Sought: the pressure that gives Ga2InBN4 (P3m1) a minimum direct gap of 1.091 eV, within 0.006 eV. All runs were made with rev-vdW-DF2 in VASP. The crystal structures had been relaxed with r2SCAN before these calculations. No settings other than 0, 4, 8 and 12 GPa were considered in the calculations.

The search is started at 0 GPa, where 0.961 eV is obtained. The extreme setting used first gave too low a value. Consequently, only the settings on one side were left to be tried, and the run with 4 GPa followed, yielding 1.012 eV.

A linear estimate through the last two results gives about 10.2 GPa. The closest available setting, 12 GPa, is used next and yields 1.089 eV. The target 1.091 eV is thereby reached within the tolerance, and no further runs were made.